The search covers 13 crystals that contain scandium, looking for a band gap of 4.022 eV give or take 0.200 eV. Each candidate is calculated in turn, with r2SCAN in the unnamed code.

Values of volume per atom for the candidates come from earlier calculations and are given below.

```
candidate     structure  volume per atom (Å³)
Sc2TaN3O           Immm                12.587
ScZrHg6           P-6m2                21.334
ScGaO3           P6_3cm                10.866
ScIn3N4           Pm-3m                12.345
K2LaScNb4O12     I4/mmm                12.853
Sc5As4Se           I4/m                20.467
ScInN2           P4/nmm                12.017
BaSc2ZrO6           R32                13.211
Sc2Si2O7         P2_1/m                11.205
LaScGa2O6         I-42m                10.971
Sc3InO            Pm-3m                17.432
Sc3InN4            C2/c                11.694
ScBN2               R3m                 9.999
```

Among crystals that contain scandium, a larger volume per atom has mostly gone with a smaller band gap in earlier results. The search uses this as a guide, within crystals that contain scandium.

1. For Sc5As4Se, the first candidate, the band gap is 0.000 eV.
2. Too low. The next candidate should have a smaller volume per atom, so ScIn3N4 (12.345 Å³) is tried. It gives 0.621 eV.
3. That is too low, so next comes a crystal with a smaller volume per atom: ScGaO3, at 10.866 Å³. It gives 3.928 eV.

This is the crystal in question, and the search ends.